Target band gap within crystals that contain silicon

The task is to find, among 9 crystals that contain silicon, one whose band gap is 0.27 eV within 0.06 eV. Calculations use vdW-DF2 in SIESTA, one crystal at a time. Before these calculations, each structure was relaxed with r2SCAN.

The mean atomic mass of each candidate is already known:

| candidate | structure | mean atomic mass (u) |
|---|---|---|
| CoNi3Si8 | Pmmm | 38.31 |
| CoNiSi2 | P2_1 | 43.45 |
| Si3Ge | Fmm2 | 39.22 |
| TiSiO4 | I4_1md | 23.32 |
| PtIrSiGe | Pmn2_1 | 122.00 |
| Si3Pb | Fmm2 | 72.86 |
| Si3Sn | Fmm2 | 50.74 |
| Ti3SiO8 | Immm | 24.97 |
| SiO2 | P4_2/mnm | 20.03 |

Earlier results show a pattern for crystals that contain silicon. Those with a higher mean atomic mass mostly have a smaller band gap, which guides the next pick.

1. TiSiO4 is run first and yields 1.55 eV.
2. The result exceeds the target, so the search moves to a higher mean atomic mass: CoNiSi2 (43.45 u) yields 0.00 eV.
3. The last two results, on a straight line, call for a mean atomic mass near 39.94 u. Si3Ge comes closest with 39.22 u and gives 0.30 eV.

This is the crystal the search was for, and no further candidate is checked.